**Control of the lattice parameter c of Zr2Pb3O7 (I4/mmm) by pressure**

We searched for the pressure at which the lattice parameter c of Zr2Pb3O7 (I4/mmm) equals 20.913 Å to within 0.020 Å. All runs used r2SCAN as implemented in the unnamed code. The accessible settings are restricted to 0, 3, 6 and 12 GPa.

The first run, at 0 GPa, gave 21.050 Å.

So far the result is too high. It is known that pressure usually shortens the lattice parameters. The search therefore moves to 3 GPa. There the value is 20.912 Å. This meets the tolerance. In total, the search required two runs.